Using PBE+D3(BJ) in VASP, we search for the strain along [11-20] under uniaxial stress at which the volume per atom of GaSe (P-6m2) lies within 0.02 Å³ of 24.69 Å³. In this exercise the calculations can be carried out only at the settings -1.2, 0, +1.2 and +2.4 %, so the answer must be chosen from among these values.

Starting at +1.2 %, we find 24.57 Å³. So far the value is too low. Since stretching a crystal usually gives it more volume, the next setting should lie on the side that corrects this, and we therefore try +2.4 %, which gives 24.70 Å³. The result lies within the tolerance, and the search for 24.69 Å³ is complete after two runs. By interpolation between the runs, the exact target of 24.69 Å³ corresponds to about +2.31 %.